Calculations with PBEsol in GPAW 26.7.0 are used to find the biaxial strain in its plane that gives BiSbTe3 (single layer) an ionisation energy of 5.19 eV, with a tolerance of 0.03 eV. Runs are available at -3, -1.5, 0, +1.5 and +3 % and at no intermediate or further settings.

The first run, at −1.5 %, gives 4.96 eV.
The first value is under the target. To find which way to go, 0 % is tried next, which gives 5.10 eV.
The straight line through the two most recent results crosses the target at about +1.0 %. At +1.5 %, the nearest setting available, the result is 5.20 eV.
This meets the target within the tolerance. The search stops here, with three runs made in total.

All runs described above are summarised in the following table in chronological order.

| strain (%) | ionisation energy (eV) |
|---|---|
| −1.5 | 4.96 |
| 0 | 5.10 |
| 1.5 | 5.20 |